The search looks among 10 crystals of space group P4/mmm for one with a maximum zone-centre phonon frequency without LO shift of 740.27 cm⁻¹, within 20.00 cm⁻¹. Each candidate is calculated in turn with MACE-MPA-0 in MACE.

Earlier calculations give the volume per atom of each candidate. The table below lists them.

```
candidate	volume per atom (Å³)
SrMgO2	14.40
LuAlBi2O6	13.14
TiCu2W	14.28
Mn6InGeC2	12.07
BaSr2Ta3O9	13.63
Sr3Ti2SnO9	12.78
LiHf2BiO6	13.84
ZrHfB2	14.58
Nb3Co2Cu	14.57
Nb2CuRu	15.74
```

Earlier results for crystals of space group P4/mmm show that those with a larger volume per atom mostly have a lower maximum zone-centre phonon frequency without LO shift. This trend guided the choice of candidates.

BaSr2Ta3O9 is calculated first. Its maximum zone-centre phonon frequency without LO shift comes out as 572.94 cm⁻¹.

This falls short of the target. Sr3Ti2SnO9 is chosen next, since its volume per atom of 12.78 Å³ is smaller. The result is 750.62 cm⁻¹.

The crystal meets the condition. The search took two runs.